Among 12 crystals of space group R3m that contain sulfur, one is sought whose density lies within 0.20 g/cm³ of 4.24 g/cm³. Each candidate is calculated in turn with r2SCAN+D3(BJ) in VASP. Known mean atomic mass of the candidates:

| candidate | mean atomic mass (u) |
|---|---|
| ZrMoS4 | 52.57 |
| TiS2 | 37.33 |
| Bi2Sb2Se3S3 | 99.46 |
| WTeS | 114.50 |
| InBi3S6 | 93.41 |
| TaNb3S8 | 59.68 |
| TiSeS | 52.97 |
| Zn5Hg2TeS6 | 74.86 |
| W3MoS8 | 75.33 |
| In2SeS | 85.17 |
| W4Se7S | 110.02 |
| AgBiS2 | 95.24 |

Within crystals of space group R3m that contain sulfur, the mean atomic mass and the density have so far tended to rise together, those with a higher mean atomic mass mostly having a higher density. This informs the selection.

TaNb3S8 is calculated first, giving a density of 5.10 g/cm³.

This is too high, so a crystal with a lower mean atomic mass is taken next: ZrMoS4, with 52.57 u. It gives 4.39 g/cm³.

This is the crystal that was sought, and the search ends.